In this exercise, we look for the biaxial strain in the (0001) plane at which CaMg2Sb2 (P-3m1) has a minimum direct gap of 1.08 eV, to within 0.03 eV. The calculations use PBEsol in FLEUR. The settings you can choose from are -1.5, -0.75, 0, +0.75 and +1.5 %, and nothing in between can be run.

The first run, at −1.5 %, gives 1.70 eV. With 0 %, the next run gives 1.37 eV. This is the only direction left, because the first run used the last setting at one end of the range and its value was too high. Drawing a straight line through the last two results, we expect the target at about +1.32 %. We run at the closest available setting, +1.5 %, and get 1.07 eV. This is within the tolerance, so the search ends here.